# Adjusting the biaxial strain in the (0001) plane to reach a target volume per atom in Fe2Ni3 (P-3m1)

Here it is shown how the biaxial strain in the (0001) plane can be found at which the volume per atom of Fe2Ni3 (P-3m1) equals 10.04 Å³ to within 0.05 Å³. Each run is a calculation with PET-OMat-S in UPET 0.3.1. Runs are restricted to a fixed set of settings, namely -4.5, -3, -1.5 and 0 %.

At −3 %, the first run gives 10.30 Å³.

The result obtained so far is too high. This can be corrected by using the fact that stretching a crystal usually gives it more volume. On that basis −4.5 % is chosen, giving 10.05 Å³. The target is therefore met within the tolerance, and the search ends here after two runs.